The task is to find which of 11 crystals that contain aluminium has an electronic permittivity of 4.63, to within 0.20. Calculations with PBEsol in VASP 6.6.1 give the electronic permittivity of one candidate at a time. Earlier calculations supply the band gap for all candidates, and the table below lists them.

```
candidate          band gap (eV)
Al2GaP3 (I-4m2)             1.45
Al2GaN3 (Immm)              2.63
CaAlNO (Pmc2_1)             1.82
ScAl3N4 (Cm)                3.62
Al4As3P (R3m)               1.27
ZnAlCdAgS4 (I-4)            1.50
AlGa3P4 (P-43m)             1.48
Mg2Al3GaO8 (R-3m)           4.41
CaAl2Se4 (I-4)              2.88
YAlS3 (R-3c)                1.33
Al2CS (P3m1)                1.56
```

Earlier results for crystals that contain aluminium show that those with a larger band gap mostly have a lower electronic permittivity, and this guides the choice of the next candidate.

We begin with AlGa3P4 and obtain 10.02.

To bring the result down, the next candidate is Mg2Al3GaO8, whose band gap of 4.41 eV is larger. It gives 3.24.

A linear estimate calls for a band gap of about 3.81 eV. The nearest candidate still untried is ScAl3N4, at 3.62 eV, and its result is 5.26.

This search ends without success. Judging by the guiding rule and the results to date, the wanted crystal should show a band gap from 3.62 eV to 4.41 eV. The candidates not yet tried all lie outside that interval. The closest value comes from ScAl3N4: 5.26.